Computational screening of crystals that contain aluminium by band gap

Which of 12 crystals that contain aluminium has a band gap of 2.14 eV, within 0.10 eV? We calculate band gap for one candidate at a time, at the PBE level with FLEUR MaX-R8.1. Before the present calculations, each structure was relaxed with PBEsol. The table below lists the known mean atomic mass of every candidate.

<table>
<tr><th>candidate</th><th>structure</th><th>mean atomic mass (u)</th></tr>
<tr><td>Al2InAsP2</td><td>I-4m2</td><td>50.9</td></tr>
<tr><td>TiAl</td><td>CsCl type</td><td>37.4</td></tr>
<tr><td>ScAl3N4</td><td>Pm-3m</td><td>22.7</td></tr>
<tr><td>AlGa2N3</td><td>P6_3mc</td><td>34.7</td></tr>
<tr><td>LaScAl2O6</td><td>R32</td><td>33.4</td></tr>
<tr><td>Sc2Al2GaInN6</td><td>P1</td><td>34.4</td></tr>
<tr><td>TiAl10W</td><td>P312</td><td>41.8</td></tr>
<tr><td>Sc3AlN4</td><td>Pm-3m</td><td>27.2</td></tr>
<tr><td>AlMo</td><td>Cmmm</td><td>61.5</td></tr>
<tr><td>Li3AlH6</td><td>R-3</td><td>5.4</td></tr>
<tr><td>Al3Co2Rh</td><td>P-3m1</td><td>50.3</td></tr>
<tr><td>AlCuRu</td><td>I4mm</td><td>63.9</td></tr>
</table>

Guided by earlier results for crystals that contain aluminium, in which a higher mean atomic mass mostly accompanies a smaller band gap, the search picks candidates accordingly.

Starting with TiAl10W yields 0.00 eV. Since the value is too low, ScAl3N4 is tried next, having a lower mean atomic mass of 22.7 u. It yields 2.07 eV. With this, the crystal sought is found after two runs.